We search 9 films with (001) faces that contain silicon for a work function of 4.442 eV within 0.010 eV, running r2SCAN in VASP 6.6.1 for one candidate after another. The table lists the mean nearest-neighbour distance of each candidate, taken from earlier calculations.

| candidate | crystal structure | film | mean nearest-neighbour distance (Å) |
|---|---|---|---|
| TaW3Si8(001) | C2/m | 4.0 Å | 2.51 |
| TiTa2Si3Ge3(001) | C2 | 13.3 Å | 2.59 |
| ZrTiSi4(001) | C2/m | 21.7 Å | 2.50 |
| WMo2Si6(001) | C222 | 13.2 Å | 2.51 |
| TiNbSi4(001) | C2/m | 14.3 Å | 2.48 |
| W3Mo2Si10(001) | Fmmm | 11.3 Å | 2.54 |
| Ni2SiGe(001) | P2_1/m | 11.3 Å | 2.29 |
| HfTa2Si6(001) | C222 | 19.9 Å | 2.58 |
| Ta3Si5Ge(001) | C2 | 6.6 Å | 2.59 |

In earlier results for films with (001) faces that contain silicon, the work function is mostly smaller where the mean nearest-neighbour distance is larger. The search relies on this within these crystals.

First, HfTa2Si6(001) is calculated, giving a work function of 4.139 eV. The value falls short. TiNbSi4(001), with a smaller mean nearest-neighbour distance of 2.48 Å, is tried next and gives 4.438 eV. With this result, the sought crystal is found and the search is complete.